InAs (wurtzite): ionisation energy as a function of thickness of a film with (10-10) faces

The aim was to find the thickness of a film with (10-10) faces at which the ionisation energy of InAs (wurtzite) reached 4.862 eV, within 0.010 eV. This was determined by calculations with PBEsol in the unnamed plane-wave code. The calculations were restricted to 3.7, 7.4, 11.2 and 14.9 Å, and no other settings were available.

Starting at 7.4 Å, the calculation gave a value of 4.930 eV. The value was above the target. To establish the direction of change, a second run was made at 3.7 Å, and it gave 5.076 eV. The direction of the last step was wrong. A run on the other side, at 14.9 Å, gave 4.861 eV. The target was reached at 14.9 Å, with a value of 4.861 eV. The search had taken three runs.